## Crystals of four elements: selection of a candidate by shear modulus

The question addressed is which of 9 crystals of four elements reaches a shear modulus of 79.93 GPa, within 4.00 GPa. The shear modulus is obtained candidate by candidate from PET-MAD-S 1.6 calculations in UPET. The candidates and their volume per atom, as known from earlier calculations, are given in the table below.

```
candidate	volume per atom (Å³)
Si2Ge3SnN8 (C2)	11.23
Cu6MoSnS8 (Pm)	18.78
Sr4NbAlO8 (C2/m)	13.66
In2CuBiSe2 (I-4m2)	28.74
Mg4TeSe2S (I-42m)	27.03
Zr5HfC3N3 (Cm)	12.47
ZrTi2WSi8 (Amm2)	14.59
Ca3Hf3Ge2C2 (P-4m2)	19.50
Nb2V2CN3 (Cm)	9.96
```

In earlier results for crystals of four elements, the crystals with a larger volume per atom mostly have a lower shear modulus. The search makes use of this.

1. For Zr5HfC3N3, the first candidate, the shear modulus comes out as 139.16 GPa.
2. As the result exceeds the target, the next candidate should have a larger volume per atom. Ca3Hf3Ge2C2, at 19.50 Å³, is chosen and yields 61.48 GPa.
3. A linear estimate from the two latest results gives a volume per atom of approximately 17.83 Å³. Of the candidates not yet calculated, Cu6MoSnS8 lies nearest at 18.78 Å³, and it yields 25.03 GPa.
4. The result for Cu6MoSnS8 moved away from the target, contrary to the rule of thumb. The volume per atom is evidently not the only factor, and the search continues. Since the result is too low, the search moves to a smaller volume per atom. The candidate Sr4NbAlO8, whose volume per atom is 13.66 Å³, gives 77.84 GPa.

This crystal therefore meets the target of 79.93 GPa, and the search concludes after four runs.